The goal is an effective hole mass of 1.61 mₑ for PbS2O5 (P2_1/c), within 0.01 mₑ. We vary the biaxial strain in the (001) plane and calculate each setting with TPSS in VASP 6.6.1. All structures come from a prior relaxation with PBEsol. Only 0, +1, +2 and +3 % are available as settings for the runs.

Our first run uses +2 % and returns 1.68 mₑ. The value is too high. With only one run we cannot tell the direction, so a second run at +3 % follows and gives 1.75 mₑ. Fitting a straight line to the last two runs puts the target near +1.0 %. We take +1 %, the closest setting, which yields 1.61 mₑ. The result falls within the tolerance, and we stop after three runs.